# Search over pressure for a wanted lattice parameter c of GaIn3Sb2P2 (Cmm2)

Runs with PBEsol in the unnamed code were made to find the pressure at which GaIn3Sb2P2 (Cmm2) had a lattice parameter c of 6.014 Å, within 0.006 Å. Calculations could be carried out only at 0, 1, 2, 3 and 4 GPa.

Starting at 0 GPa, the calculated value was 6.113 Å. The run left the value too high. As pressure usually shortens the lattice parameters, the setting was moved to 2 GPa, and the result was 6.046 Å. Following a straight line through the last two points, the target was expected at about 3.0 GPa. The next run, at 3 GPa, gave 6.015 Å. The result lay close enough to the target of 6.014 Å, so the search stopped here.